**SrCa2As2 (P-3m1): the biaxial strain in the (0001) plane that gives a wanted strain normal to the plane**

Question: which biaxial strain in the (0001) plane gives SrCa2As2 (P-3m1) a strain normal to the plane of -1.299 %, to within 0.300 %? Runs with the unnamed plane-wave code at the r2SCAN+D3(BJ)-ATM level settle it. We can run at -2.4, -1.2, +1.2 and +2.4 % and at no other setting.

Starting at -2.4 %, we obtain 2.607 %. With the value too high and given that a crystal that is stretched in a plane usually gets thinner across it, the search continues at +1.2 %: -1.446 %. That is within tolerance, so no further run is needed. The search took two runs.